Searching point defects in crystals that contain arsenic for a wanted defect formation energy

We have 9 point defects in crystals that contain arsenic. We want one with a defect formation energy of 3.294 eV, give or take 0.100 eV. Each candidate is calculated separately with PBEsol in GPAW 26.7.0.

The table below lists the maximum shift of a host atom for each candidate. These values come from earlier calculations.

| candidate | crystal structure | defect | max. shift of a host atom (Å) |
|---|---|---|---|
| GaAs | wurtzite | As vacancy, cell of 35 atoms | 0.38 |
| AlGaInAs3 | Imm2 | Li interstitial, cell of 31 atoms | 0.07 |
| B3AsP2 | P3m1 | B vacancy (next to 1 As and 3 P), cell of 23 atoms | 0.08 |
| Al2In2SbAs3 | R3m | Sb vacancy, cell of 31 atoms | 0.52 |
| AlAs | Pa-3 | Al vacancy, cell of 31 atoms | 0.39 |
| AlGa4As5 | Cm | As vacancy (site 3 of 5), cell of 29 atoms | 0.73 |
| AlGa2As3 | Imm2 | Ga-on-Al antisite, cell of 30 atoms | 0.01 |
| B3SbAsP | P3m1 | As vacancy, cell of 23 atoms | 0.90 |
| AlGaSbAs | P3m1 | As-on-Sb antisite, cell of 36 atoms | 0.15 |

Earlier results for point defects in crystals that contain arsenic show a trend. Those with a larger maximum shift of a host atom mostly have a higher defect formation energy. We use this to guide the choice.

The search begins with the Li interstitial in AlGaInAs3. Its defect formation energy is 0.097 eV.

Below target. We go to the As vacancy in AlGa4As5, with its larger maximum shift of a host atom of 0.73 Å, and get 3.296 eV.

This meets 3.294 eV within the tolerance. So the search has found its crystal.